Data for crystals of space group P4/mmm that contain platinum: locating a given maximum zone-centre phonon frequency without LO shift

Which of 11 crystals of space group P4/mmm that contain platinum has a maximum zone-centre phonon frequency without LO shift of 274.93 cm⁻¹, within 8.00 cm⁻¹? To answer this, the maximum zone-centre phonon frequency without LO shift is calculated for one candidate at a time with PET-OMat-S in UPET 0.3.1. For each candidate, the volume per atom is already known from previous calculations and is tabulated below.

| candidate | volume per atom (Å³) |
|---|---|
| MnFe3Pt2 | 12.766 |
| MnFe2Pt9 | 14.984 |
| Mn4Co3Pt | 12.536 |
| Ti2AgPt | 16.390 |
| LuCd2Pt | 20.885 |
| Fe2Pd5Pt | 14.716 |
| Ni3PtRu4 | 12.947 |
| Al2PtRh | 14.148 |
| Ta2PtW | 16.973 |
| Al5Co4Pt | 12.228 |
| ZnPt6Sn | 15.921 |

In earlier results for crystals of space group P4/mmm that contain platinum, a lower maximum zone-centre phonon frequency without LO shift was mostly found where the volume per atom was larger. This relation, limited to crystals of space group P4/mmm that contain platinum, is used to select candidates.

The first candidate is ZnPt6Sn, with a maximum zone-centre phonon frequency without LO shift of 179.24 cm⁻¹. This is too low, so the next candidate has a smaller volume per atom: Mn4Co3Pt, with 12.536 Å³. It gives 294.58 cm⁻¹. A straight line through the last two results puts the target at a volume per atom of about 13.113 Å³. Of the candidates left, Ni3PtRu4 comes closest (12.947 Å³), and it gives 234.14 cm⁻¹. Too low, so the search moves to a smaller volume per atom. MnFe3Pt2, at 12.766 Å³, yields 264.54 cm⁻¹. Summary of the unsuccessful search: according to the rule used and the results to date, the required volume per atom lies between 12.536 Å³ and 12.766 Å³. No candidate left untried falls in that range. Closest value: 264.54 cm⁻¹, obtained for MnFe3Pt2.